We want the biaxial strain in its plane at which NbWSe2S2 (single layer) has a mean nearest-neighbour distance of 2.466 Å, give or take 0.001 Å, and find it with PBEsol in GPAW 26.7.0. We can run calculations at -0.75, 0, +0.75 and +1.5 % and at no other settings.

Starting at 0 %, the result is 2.461 Å. The value so far is too low. Since stretching a crystal usually moves its atoms apart, the next run moves to +1.5 %, which gives 2.471 Å.

From a straight line through the last two runs, the target should lie near +0.75 %. A run at +0.75 %, the nearest setting on offer, gives 2.466 Å. This meets the target of 2.466 Å within the tolerance, so no further runs are needed.